## Which of the films that contain nitrogen has the wanted ionisation energy

Which of 10 films that contain nitrogen gives an ionisation energy of 6.24 eV? We accept results within 0.20 eV. Calculations use revPBE in GPAW 26.7.0, one candidate at a time. All calculations start from structures relaxed with PBEsol.

We already have band gaps for all candidates from earlier calculations. They are listed below.

| candidate | crystal structure | film | band gap (eV) |
|---|---|---|---|
| Si2GeN4(010) | P2_1/m | 5.9 Å | 1.7 |
| ScInN2(110) | P4/mmm | 9.1 Å | 0.1 |
| BN(11-20) | wurtzite | 5.1 Å | 4.0 |
| AlN(110) | zinc blende | 10.8 Å | 2.7 |
| Sc3Al2N5(001) | – | 11 Å, Al at the surface | 0.3 |
| SiGeN2O(001) | P2_1 | 14.4 Å | 2.8 |
| Sc2GaN3(010) | Immm | 6.7 Å | 1.0 |
| Sc3In2N5(001) | – | 11 Å, In at the surface | 0.2 |
| Al3In2N5(001) | – | 10 Å, In at the surface | 0.3 |
| Sc2Al3N5(001) | – | 10 Å, Sc at the surface | 0.5 |

Earlier results for films that contain nitrogen show a trend. Those with a larger band gap mostly have a higher ionisation energy. We use this to guide the choice.

First up is AlN(110), with an ionisation energy of 5.45 eV. The value falls short. SiGeN2O(001) has a larger band gap, namely 2.8 eV. We calculate it and get 6.18 eV. This crystal meets the target of 6.24 eV within the tolerance. We stop here, after two runs.